We used UPET with PET-OMAD-S to work out which share of P replaced by Sb gave GaAlP2 (Cm) a density of 4.9 g/cm³, allowing 0.1 g/cm³ either way. Only the settings 0, 33.3, 50, 83.3 and 100 % are admissible for the calculations.

We opened with a run at 0 %. It returned 3.2 g/cm³. That first run, at the outermost setting, gave a value that was too low. Nothing lay past it, so we went the other way to 50 %, and the result was 4.3 g/cm³. Joining the last two results with a straight line pointed to about 77 % for the target. The run at 83.3 %, the nearest available setting, gave 4.7 g/cm³. The linear estimate from the last two runs put the target at about 100 %, so we went to 100 %, the nearest available setting. That gave 4.9 g/cm³. This was close enough to 4.9 g/cm³, so no further runs were needed.